## Search over biaxial strain in the (001) plane for a target density of ZnCd4Te5 (Imm2)

Which biaxial strain in the (001) plane gives ZnCd4Te5 (Imm2) a density of 5.90 g/cm³, within 0.01 g/cm³? Runs with PET-OMAD-S in UPET settle it. Calculations are limited to the settings -3, -2, -1 and 0 %.

We start at 0 % and obtain 5.82 g/cm³. The current result is too low. Because stretching a crystal usually lowers its density, the step goes to −1 %. It gives 5.86 g/cm³. The linear estimate from the last two runs is about −2.0 %, so the next run is at −2 %, the closest available setting: 5.90 g/cm³. After three runs, the search ends at −2 % with 5.90 g/cm³, which meets the target of 5.90 g/cm³.